Find which of 12 crystals that contain rhodium has a transverse speed of sound within 0.09 km/s of 3.54 km/s. Each candidate is calculated in turn, using PBE in the unnamed code. The candidates and their mean nearest-neighbour distances, as found in earlier calculations, are given in the table.

| candidate | structure | mean nearest-neighbour distance (Å) |
|---|---|---|
| Al2CoRh | P4/mmm | 2.518 |
| NiRhPb4 | I422 | 2.919 |
| LiRh2Si2 | P4/mbm | 2.506 |
| RhRu3 | P-6m2 | 2.650 |
| Rh2O3 | R-3c | 2.050 |
| Zn2RhRu | Heusler | 2.618 |
| AlRh | P3m1 | 2.531 |
| Al2RhRu | Heusler | 2.597 |
| AlRh | R-3m | 2.587 |
| Pt5Rh3 | I4/mmm | 2.770 |
| AuRhSn2 | P-3m1 | 2.737 |
| PtRhPb4 | I422 | 2.976 |

Earlier results suggest that, for crystals that contain rhodium, a larger mean nearest-neighbour distance usually comes with a lower transverse speed of sound, so we choose accordingly.

1. Starting with AlRh (P3m1), the calculated transverse speed of sound is 2.82 km/s.
2. Since the value falls short of the target, we choose a smaller mean nearest-neighbour distance: LiRh2Si2 (2.506 Å), which gives 3.24 km/s.
3. The result is too low, so a crystal with a smaller mean nearest-neighbour distance comes next: Rh2O3, with a mean nearest-neighbour distance of 2.050 Å. It gives 3.58 km/s.

That matches the target within the tolerance, and the search is complete after three runs.